Search for the pressure that gives AlBN2 (P-6m2) a target band gap

The search concerns AlBN2 (P-6m2): which pressure gives a band gap of 1.87 eV, within 0.02 eV? It is carried out with LDA (VWN) in FLEUR. Relaxation of the structures was done earlier, with PBE+D3(BJ), a different method. No settings other than 0, 1.5, 3 and 4.5 GPa are available for runs.

The first run is made at 3 GPa. Result: 1.97 eV. The result exceeds the target. To learn the direction, a second run is made at 1.5 GPa. It gives 2.10 eV. A straight line through the last two runs reaches the target at about 4.2 GPa. The nearest available setting, 4.5 GPa, gives 1.87 eV. This is close enough to the target. The search was completed in three runs.

A summary of every run is given below, in the order of execution.

```
pressure (GPa)  band gap (eV)
3                        1.97
1.5                      2.10
4.5                      1.87
```